Among 10 crystals that contain dysprosium, the one with a density of 5.229 g/cm³, within 0.200 g/cm³, is sought. The density is calculated for one candidate at a time with PBE in VASP 6.6.1. The following table gives the known mean atomic mass of each candidate.

| candidate | structure | mean atomic mass (u) |
|---|---|---|
| DyBe2F2 | P-6m2 | 43.7 |
| DyGaH4 | P6/mmm | 39.4 |
| DyBe | P2_1/c | 85.8 |
| CaDyAs3 | cubic perovskite | 85.5 |
| DyBe | P4_2/ncm | 85.8 |
| DyMgSb3 | Pmmm | 110.4 |
| Dy3Hf | Cu3Au type | 166.5 |
| DyMgF | P6_3/mmc | 68.6 |
| DyBe | NiAs type | 85.8 |
| Dy3Re | Cu3Au type | 168.4 |

For crystals that contain dysprosium, a higher mean atomic mass has been found in earlier results to go mostly with a higher density, and the selection was guided accordingly. The calculation for DyBe2F2, chosen as the first candidate, gives 3.111 g/cm³. This result is too low, so a crystal with a higher mean atomic mass is taken next: CaDyAs3, with a mean atomic mass of 85.5 u. It gives 5.060 g/cm³. This is within the tolerance of the target, 5.229 g/cm³, and this crystal is therefore identified as the one sought. The search ended after two runs.